Tuning the band gap of Al3GaInN5 (R3m) by biaxial strain in the (0001) plane

At which biaxial strain in the (0001) plane does the band gap of Al3GaInN5 (R3m) come to 1.225 eV, within 0.006 eV? We answer this with calculations using PBE in VASP. The setup permits runs at -2, -1, 0, +1 and +2 %. No intermediate or further settings enter the calculation.

Starting at 0 %, we find 1.192 eV.

The result falls short of the target. We test +2 % to learn which way the value moves and get 1.238 eV.

The last two runs define a line that meets the target at roughly +1.4 %. We take the nearest setting, +1 %, and get 1.223 eV.

This lies within the tolerance, and the search ends after three runs.